# Tuning the in-plane stress of AlCu2Ag2 (Immm) by biaxial strain in the (100) plane

Aim: find the biaxial strain in the (100) plane at which AlCu2Ag2 (Immm) has an in-plane stress of -3.2 GPa (tolerance 0.3 GPa). Method: PBE, run in VASP. The available settings are -2.4, -1.2, +1.2 and +2.4 %. No runs are possible between or beyond them.

Starting at +1.2 % gives 1.6 GPa. The result is too high, and more stretching needs more tensile stress. Moved to -2.4 % accordingly, which gives -3.3 GPa. Inside the tolerance, so search finished. Total: two runs.